Locating the biaxial strain in the (0001) plane at which ScAlN2 (P3m1) attains a given mean nearest-neighbour distance

The biaxial strain in the (0001) plane at which the mean nearest-neighbour distance of ScAlN2 (P3m1) attains 1.9497 Å, within 0.0005 Å, was located by means of PBEsol calculations in VASP. Runs are available at 0, +0.8, +1.6 and +2.4 % and at no other settings.

The search started at 0 %, where the value obtained was 1.9399 Å. It is known that stretching a crystal usually moves its atoms apart. With the current value too low, the search moved to +1.6 %, where the result was 1.9463 Å. The last two results, joined by a straight line, point to about +2.45 %. A calculation at the nearest available setting, +2.4 %, gave 1.9500 Å. The result is within the tolerance, and no further runs were needed. In total the search took three runs.

For reference, the runs described above are summarised below in chronological order.

```
strain (%)  mean nearest-neighbour distance (Å)
0                                        1.9399
1.6                                      1.9463
2.4                                      1.9500
```